**Change in volume per atom as the selection criterion among point defects in crystals that contain arsenic**

The aim was to find which of 11 point defects in crystals that contain arsenic had a change in volume per atom of 3.275 %, within 0.060 %. The change in volume per atom was calculated for one candidate at a time with PBE in GPAW 26.7.0.

Each candidate's distance to the site's neighbours, as obtained in earlier calculations, is given in the following table.

<table>
<tr><th>candidate</th><th>crystal structure</th><th>defect</th><th>mean distance to neighbours (Å)</th></tr>
<tr><td>Al8As5P3</td><td>Cm</td><td>S-doped, cell of 32 atoms</td><td>2.46</td></tr>
<tr><td>CaZn2As2</td><td>P-3m1</td><td>Al-doped, cell of 30 atoms</td><td>2.52</td></tr>
<tr><td>KMgAs</td><td>Pmmn</td><td>Bi-doped, −3% biaxial strain in the (100) plane, cell of 24 atoms</td><td>2.95</td></tr>
<tr><td>Al2Ga2BiAs3</td><td>Pm</td><td>12.5% Cd</td><td>2.68</td></tr>
<tr><td>PtAs2</td><td>Pa-3</td><td>6.25% S</td><td>2.50</td></tr>
<tr><td>GaIn2SbAs2</td><td>P3m1</td><td>Al-doped, cell of 24 atoms</td><td>2.63</td></tr>
<tr><td>Al3AsP2</td><td>Cm</td><td>12.5% S</td><td>2.47</td></tr>
<tr><td>AlGaSbAs</td><td>P3m1</td><td>Si-doped, cell of 36 atoms</td><td>2.51</td></tr>
<tr><td>Al3In3As5P</td><td>P3m1</td><td>Zn-doped, cell of 36 atoms</td><td>2.50</td></tr>
<tr><td>ZnGeAsP</td><td>R3m</td><td>Al-doped, cell of 28 atoms</td><td>2.43</td></tr>
<tr><td>PdAs2</td><td>Pa-3</td><td>6.25% S</td><td>2.49</td></tr>
</table>

Earlier data on point defects in crystals that contain arsenic linked a larger distance to the site's neighbours with a larger change in volume per atom in most cases. This relation, limited to point defects in crystals that contain arsenic, directed the search. First, S-doped Al8As5P3 was calculated. Its change in volume per atom came out as -1.150 %. Below target, so the search moved to a larger distance to the site's neighbours: Bi-doped KMgAs (2.95 Å) gave 3.263 %. The match was found here, after two runs.